This page tracks a search through 13 crystals that contain copper for a maximum zone-centre phonon frequency without LO shift of 276 cm⁻¹ within 7 cm⁻¹, with each candidate calculated separately in the unnamed code at the PBEsol level.

For each candidate, the mean nearest-neighbour distance is known from earlier work, and the table below summarises it.

```
candidate   structure  mean nearest-neighbour distance (Å)
CoCu          WC type                                 2.46
CaCu2P2        I4/mmm                                 2.47
CuAu2          I4/mmm                                 2.66
CuPd2Sn3         R-3c                                 2.65
AlCu2Ag          P4mm                                 2.54
TiNiCuW         F-43m                                 2.59
La2CdCu        P4/mmm                                 3.16
Ta3Cu2         I4/mmm                                 2.66
K5CuSb2          R-3m                                 3.14
Cu2PtRh          P4mm                                 2.55
Cu2AgRu         I-4m2                                 2.65
CdCu2SiS4      Pmn2_1                                 2.22
MgCu2GeTe4      I-42m                                 2.59
```

Since earlier results for crystals that contain copper show that those with a larger mean nearest-neighbour distance mostly have a lower maximum zone-centre phonon frequency without LO shift, we let the mean nearest-neighbour distance guide which candidate comes next.

For Cu2PtRh, the first candidate, the calculation yields 250 cm⁻¹. Below target. The next choice is CaCu2P2, with a smaller mean nearest-neighbour distance of 2.47 Å. Its result is 377 cm⁻¹. The linear estimate from the last two results is a mean nearest-neighbour distance of about 2.53 Å, so we take AlCu2Ag, whose mean nearest-neighbour distance of 2.54 Å is nearest among those left. It gives 278 cm⁻¹. With this result the search is complete, as this crystal is the one we set out to find.